Adjusting the pressure to set the basal-plane phonon-limited resistivity at 300 K of ZrAg (P4/nmm)

This search aims to find the pressure at which ZrAg (P4/nmm) attains a basal-plane phonon-limited resistivity at 300 K of 13.24 μΩ cm, to within 0.10 μΩ cm, using PBEsol calculations in the unnamed code. Because the runs could be performed only at 0, 3, 6, 9 and 12 GPa, the search for the wanted value is restricted to these settings.

The search opens with a run at 0 GPa, which gives 14.18 μΩ cm. With the first run at a limit of the range and its value too high, the search could move in one direction only. It turned next to 3 GPa, and the result was 13.30 μΩ cm. The result falls within the tolerance, which ends the search after two runs.